Problem: which of 11 crystals of three elements has a density of 2.74 g/cm³, within 0.40 g/cm³? The density is calculated with SevenNet-0 in SevenNet 0.13.0, one candidate at a time.

The following table lists the mean atomic mass of the candidates, which is known beforehand.

```
candidate                  mean atomic mass (u)
FeNi2Ir (Heusler)                            91
TiAl2Cu (Imm2)                               41
MnCd2Rh (Heusler)                            96
Ga5InAs6 (R3)                                76
AgPt2Ru (P3m1)                              150
ScGa3N4 (Pm-3m)                              39
Mg6As3P (R-3m)                               40
ScTaO4 (P2_1)                                48
FeCoNi2 (Pmmm)                               58
Al4AsP3 (R3m)                                34
CsPbI3 (cubic perovskite)                   144
```

The choice is guided by earlier results for crystals of three elements: in these, a higher mean atomic mass mostly comes with a higher density.

The first candidate is TiAl2Cu. Its density comes out at 4.60 g/cm³.

The value is above the target. The next candidate, Al4AsP3, has a lower mean atomic mass of 34 u and yields 2.67 g/cm³.

The result is within the tolerance, so this is the crystal that was looked for.